### Matching a target mean nearest-neighbour distance in Zn8SeS7 (P3m1) by varying the strain along [0001] under uniaxial stress

For Zn8SeS7 (P3m1), a mean nearest-neighbour distance of 2.2982 Å is wanted, within 0.0007 Å. The strain along [0001] under uniaxial stress that gives it is found from LDA calculations in Quantum ESPRESSO. Only the settings 0, +1, +2 and +3 % are available for runs.

The first run is made at +2 %. It gives 2.3080 Å. The present value is too high. The side to search is set by a known relation: stretching a crystal usually moves its atoms apart. Accordingly +1 % is used. It yields 2.3049 Å. The last step went the right way, but not far enough. So 0 % is tried, further on. It gives 2.2979 Å. The result is close enough to 2.2982 Å, and the search is complete. An interpolation between the runs places exactly 2.2982 Å at about +0.04 %.